Tuning the volume per atom of MnFeNi2 (Pmmm) by biaxial strain in the (100) plane

The goal is a volume per atom of 11.71 Å³ for MnFeNi2 (Pmmm), within 0.03 Å³. We vary the biaxial strain in the (100) plane and calculate with PBE in VASP. Calculations are available only at -2, -1, 0, +1 and +2 %.

The first run, at -2 %, gives 11.57 Å³. So far the value is too low. The next setting is -1 %, chosen because stretching a crystal usually gives it more volume. It gives 11.70 Å³. This value is close enough to 11.71 Å³. The search is complete after two runs.